Among 14 point defects in crystals that contain aluminium, one with a substitution energy of 1.80 eV, within 0.20 eV, is to be found. Candidates are calculated one at a time with PBEsol in VASP 6.6.1.

The candidates and their distance to the site's neighbours, taken from earlier calculations:

```
candidate  crystal structure                      defect  mean distance to neighbours (Å)
Al4BSbAs4                 Cm  Be-doped, cell of 30 atoms                             2.37
Al2O3                   R-3c   N-doped, cell of 40 atoms                             1.95
Sc2AlInN4             I4/mmm   S-doped, cell of 32 atoms                             2.41
Sc3AlN4                 R-3m  Ge-doped, cell of 32 atoms                             2.10
AlInTe3                  R-3  Sn-doped, cell of 30 atoms                             2.97
Al2AsP                  P3m1  In-doped, cell of 36 atoms                             2.56
AlBP2                  P-4m2  Hg-doped, cell of 32 atoms                             2.45
ScZnAlO4                 R3m  Ag-doped, cell of 28 atoms                             2.17
TiTaAlC                P-3m1  Si-doped, cell of 32 atoms                             2.92
AlGa3P4                P-4m2  As-doped, cell of 32 atoms                             2.42
Al2CoO4               spinel  Au-doped, cell of 28 atoms                             2.12
TiAl2               I4_1/amd  Nb-doped, cell of 24 atoms                             2.83
MnAlFe2              Heusler   W-doped, cell of 32 atoms                             2.46
Al4PN3                    Pm  Si-doped, cell of 32 atoms                             2.32
```

The choice was guided by earlier results for point defects in crystals that contain aluminium: where the distance to the site's neighbours is larger, the substitution energy is mostly lower.

First candidate: Ge-doped Sc3AlN4. Result: 2.89 eV. The value lies above the target. A larger distance to the site's neighbours is therefore sought, and Ag-doped ScZnAlO4, at 2.17 Å, gives 4.06 eV. For Ag-doped ScZnAlO4, the result went the wrong way, contrary to expectation from the distance to the site's neighbours. Other factors evidently play a part. The search is continued. Since the last value exceeds the target, a candidate with a larger distance to the site's neighbours is chosen. In-doped Al2AsP (2.56 Å) gives 0.74 eV. Linear estimate: a distance to the site's neighbours of about 2.44 Å. Nearest remaining candidate: Hg-doped AlBP2, at 2.45 Å. Result: 1.89 eV. With this, a crystal matching the target of 1.80 eV is identified. The search ends here.